The aim is to identify one of 8 crystals of four elements with a transverse speed of sound of 1.13 km/s, accurate to 0.09 km/s, and SevenNet-l3i5 calculations in SevenNet are carried out candidate by candidate. The table below lists the mean nearest-neighbour distance of each candidate, taken from earlier calculations.

| candidate | mean nearest-neighbour distance (Å) |
|---|---|
| Ba3CdFe2O6 (C2/m) | 2.2494 |
| ZrHfPb2O6 (Cm) | 2.1272 |
| In2NiPdSn4 (P-3m1) | 2.7161 |
| Sc2AlGa3N6 (P2/m) | 2.1467 |
| Cs3K2AgSb2 (R-3m) | 3.3962 |
| SiGe2Sn3N8 (C2) | 1.8611 |
| RbLaSn2O6 (P4/mmm) | 2.2191 |
| AlGa3PN3 (Pm) | 1.9869 |

Since earlier results for crystals of four elements show that those with a larger mean nearest-neighbour distance mostly have a lower transverse speed of sound, the mean nearest-neighbour distance of each candidate offered a guide to where its transverse speed of sound would lie.

1. Beginning with RbLaSn2O6, one obtains a transverse speed of sound of 3.56 km/s.
2. As the result exceeds the target, the search turns to a crystal with a larger mean nearest-neighbour distance, namely Cs3K2AgSb2 (3.3962 Å), and obtains 1.17 km/s.

The crystal thus satisfies the requirement, and the search concluded after two runs.